### A target mean nearest-neighbour distance among crystals of space group C2 that contain selenium

Calculations with PBEsol in GPAW 26.7.0 are run on one candidate at a time to find which of 14 crystals of space group C2 that contain selenium has a mean nearest-neighbour distance of 2.55 Å, within 0.02 Å.

Each candidate's mean atomic mass is known in advance:

| candidate | mean atomic mass (u) |
|---|---|
| Ti2RuSeS2 | 56.65 |
| TeSe2 | 95.18 |
| In2Ag2Te3Se | 113.39 |
| Nb4P4Se3S | 63.71 |
| Al3InCd2Se8 | 75.17 |
| Te11Se | 123.55 |
| Zn4Te2SeS | 78.47 |
| Te8Se | 122.20 |
| GaAg2BSe2S2 | 64.79 |
| Ti2FeSeS2 | 49.11 |
| HfTiSe2S2 | 74.74 |
| In2Ag2TeSe3 | 101.24 |
| GeSeS | 61.22 |
| Al3InHg2Se8 | 87.77 |

Earlier results for crystals of space group C2 that contain selenium show that those with a higher mean atomic mass mostly have a larger mean nearest-neighbour distance, which guides the choice.

First comes Zn4Te2SeS. Its mean nearest-neighbour distance is 2.44 Å. As the value is below the target, TeSe2 is chosen next for its higher mean atomic mass of 95.18 u. It yields 2.56 Å. At 2.56 Å, TeSe2 reaches the target of 2.55 Å after two runs.